Goal: find the biaxial strain in the (001) plane at which In4Au (Ccce) has a density of 8.58 g/cm³, within 0.01 g/cm³. We use MACE-MPA-0 calculations in MACE 0.3.16. The data set covers -1.5, -0.75, 0, +0.75 and +1.5 % and no other settings.

First run: at 0 %, 8.49 g/cm³.

The value so far is too low. Since stretching a crystal usually lowers its density, the next run uses −1.5 %. It gives 8.58 g/cm³. The result is within the tolerance, so no further run is needed.